Screening crystals of two elements for a set value of elastic constant C44

Goal: find which of 9 crystals of two elements has an elastic constant C44 of 115.7 GPa, within 4.0 GPa. Candidates are calculated one at a time with PBEsol in VASP. Known volume per atom of the candidates, from earlier calculations:

```
candidate           volume per atom (Å³)
CaS (rock salt)                   22.411
CO2 (P4_32_12)                     7.569
ScOs2 (P6_3/mmc)                  16.280
GaBi (wurtzite)                   31.639
LaTl3 (Cu3Au type)                27.526
CaSi2 (I4_1/amd)                  20.027
Ge3N4 (P6_3/m)                    12.357
La3In (Cu3Au type)                30.670
ZnAu3 (Cu3Au type)                16.256
```

Earlier results for crystals of two elements show that those with a larger volume per atom mostly have a lower elastic constant C44. This guides the choice.

The first calculation, for GaBi, gives 17.6 GPa. This is too low, so next is a crystal with a smaller volume per atom: ZnAu3, with 16.256 Å³. It gives 31.1 GPa. Since the value is too low, we pick CO2, whose volume per atom is smaller at 7.569 Å³. The result is 194.1 GPa. A straight line through the last two results puts the target at a volume per atom of about 11.747 Å³. Of the remaining candidates, Ge3N4 comes nearest (12.357 Å³) and gives 65.6 GPa. The search has ended without a match. The results so far and the search rule put the wanted volume per atom between 7.569 Å³ and 12.357 Å³, but no untried candidate falls in that range. The closest result came from Ge3N4, with 65.6 GPa.